# HfTi3O8 (C222): search over biaxial strain in the (100) plane for a target strain normal to the plane

Goal: a strain normal to the plane of 1.67 % for HfTi3O8 (C222), within 0.30 %, by tuning the biaxial strain in the (100) plane. Calculations: PBEsol in VASP 6.6.1. My runs have to be done at one of -3, -1.5, +1.5 and +3 %.

The first run, at -3 %, gives 3.42 %. Result is too high. From physics, a crystal that is stretched in a plane usually gets thinner across it. Next I ran -1.5 %, and it gave 1.71 %. That matches 1.67 % within tolerance. Done.